At which share of Ti replaced by V does the density of TiO2 (I4_1/amd) come to 3.85 g/cm³, to within 0.02 g/cm³? Calculations with r2SCAN in VASP 6.6.1 are used to find out. Runs are limited to 0, 25, 50, 75 and 100 %.

A first calculation at 50 % yields 4.06 g/cm³. The value is too high, and the direction of change is not yet known, so a second run is made at 0 %, giving 3.86 g/cm³. This meets the target: at 0 % the value is 3.86 g/cm³, after two runs in total.